Using GPAW 26.7.0 with PBE+D3(BJ), candidates from 10 crystals that contain palladium are calculated one by one until the density matches 6.528 g/cm³ within 0.100 g/cm³.

The following table gives the mean atomic mass, which is known in advance for all candidates:

| candidate | structure | mean atomic mass (u) |
|---|---|---|
| Ta2PdSe3S3 | Cm | 89.0 |
| Ta2PdS6 | C2/m | 73.4 |
| PdPtTe2S2 | Pm | 103.5 |
| Pd2Te2SeS | P3m1 | 96.5 |
| PdBr2 | C2/c | 88.7 |
| PdTe2 | CdI2 type | 120.5 |
| PdS2 | Pa-3 | 56.8 |
| PdSO | R3m | 51.5 |
| Pd3P2S8 | P-3m1 | 49.1 |
| PdBi2 | I4/mmm | 174.8 |

Among crystals that contain palladium, earlier results show that a higher mean atomic mass mostly goes with a higher density. We use this to choose the next candidate.

As a first candidate, PdTe2 gives 8.451 g/cm³.

With the value above the target, Ta2PdSe3S3 is chosen for its lower mean atomic mass of 89.0 u. It yields 7.389 g/cm³.

A straight line through the last two results puts the target at a mean atomic mass of about 63.5 u. Among the candidates left, PdS2 comes nearest (56.8 u), and it gives 5.568 g/cm³.

Drawing a straight line through the last two results gives a mean atomic mass of about 73.8 u. The closest remaining candidate is Ta2PdS6, at 73.4 u, which gives 6.528 g/cm³.

That is within the tolerance, so this crystal is the answer, found after four runs.